Target: an ionisation energy of 6.95 eV, within 0.10 eV. Candidates: 11 films with (110) faces. Method: PBE0@PBE in GPAW 26.7.0, one candidate per run. Before these calculations, all structures had been relaxed with r2SCAN.

From earlier calculations, the band gap is known for each candidate. The values are:

```
candidate      crystal structure                     film  band gap (eV)
Li3ICl2(110)              I4/mmm                   11.0 Å            6.5
Na3BrCl2(110)             I4/mmm                    5.7 Å            6.7
HfSnS4(110)                 Imma                    7.8 Å            2.5
Al3SbAs2(110)                  –  12 Å, Sb at the surface            1.7
Cs2PtF6(110)               Fm-3m                   12.7 Å            5.4
GaN(110)             zinc blende                    6.4 Å            3.5
ZnF2(110)                 rutile                    6.8 Å            6.7
MgTe(110)              rock salt                   12.5 Å            2.0
AgGaS2(110)                I-42d                    6.1 Å            3.8
AlAs(110)            zinc blende                   12.1 Å            2.3
ZrGeTe4(110)              Cmc2_1                   11.6 Å            1.6
```

The search is guided by earlier results for films with (110) faces, in which a larger band gap mostly came with a higher ionisation energy.

1. First, Na3BrCl2(110) is calculated. Result: 8.01 eV.
2. Too high. A crystal with a smaller band gap is chosen, Cs2PtF6(110) (5.4 eV), and gives 8.49 eV.
3. Cs2PtF6(110) moved the value away from the target. The band gap is therefore not the only factor, and the search continues. Since the value is above the target, the search moves to a smaller band gap. GaN(110), at 3.5 eV, yields 7.00 eV.

With this result inside the tolerance, the crystal is identified and the search is complete after three runs.